Goal: find the pressure at which the mean nearest-neighbour distance of TiTa2NbO8 (Immm) reaches 1.9887 Å, within 0.0010 Å. Calculations with r2SCAN in VASP are used to answer this. We can run at 0, 2, 4 and 6 GPa, with nothing in between.

Run 1, at 0 GPa, comes out at 2.0087 Å. Current result is too high, and pressure usually brings the atoms closer together. That points to 4 GPa, which comes out at 1.9946 Å.

The target should fall at about 5.7 GPa, going by a straight line through the last two runs. 6 GPa is the nearest available choice and gives 1.9882 Å. This meets the tolerance. Search finished.

The table below collects every run so far, in order of execution.

```
pressure (GPa),mean nearest-neighbour distance (Å)
0,2.0087
4,1.9946
6,1.9882
```